Which isotropic strain brings the shortest interatomic distance of SrTiO3 (cubic perovskite) to 2.003 Å, within 0.003 Å? The answer is sought with PBEsol in the unnamed plane-wave code. Calculations are available only at the following settings: 0, +0.6, +1.2, +1.8, +2.4 and +3 %.

The first run, at 0 %, gives 1.946 Å. The value so far is too low. Since stretching the lattice lengthens the bonds, the next run moves to +1.2 %, which gives 1.969 Å. From the last two runs, a linear estimate gives about +2.97 %. The closest available setting, +3 %, yields 2.004 Å. With this value inside the tolerance, no further runs are needed.

All runs from this section are collected in the following table in the order they were carried out.

| strain (%) | shortest distance (Å) |
|---|---|
| 0 | 1.946 |
| 1.2 | 1.969 |
| 3 | 2.004 |